Calculations with rev-vdW-DF2 (Quantum ESPRESSO) are used to find the biaxial strain in the (010) plane that brings the volume per atom of WMo3Se8 (Pmm2) to 19.480 Å³, within 0.060 Å³. Calculations are available only at the following settings: -3.6, -2.4, -1.2 and 0 %.

Starting at 0 %, the calculation returns 20.589 Å³. It is known that stretching a crystal usually gives it more volume. As the value so far is too high, the search moves to -2.4 %, which gives 19.834 Å³.

The linear estimate is -3.5 %. The nearest setting, -3.6 %, is calculated next and gives 19.479 Å³. This meets the target of 19.480 Å³ within tolerance, and the search stops.